### Adjusting biaxial strain in the (001) plane to reach a specified minimum direct gap in GaIn3P4 (P-4m2)

For GaIn3P4 (P-4m2), the biaxial strain in the (001) plane is varied until the minimum direct gap comes to 0.60 eV, within 0.01 eV. The calculations use PBE+D3 in GPAW 26.7.0. Runs are possible at -1.6, -0.8, 0, +0.8 and +1.6 % only.

At 0 %, the result is 0.70 eV.

The value is too high, and a single point gives no direction. A second run at -0.8 % gives 0.72 eV.

Wrong direction. The next run, at +0.8 %, lies on the opposite side and yields 0.68 eV.

Moving further the same way, to +1.6 %, gives 0.60 eV.

That meets the target of 0.60 eV. Search complete.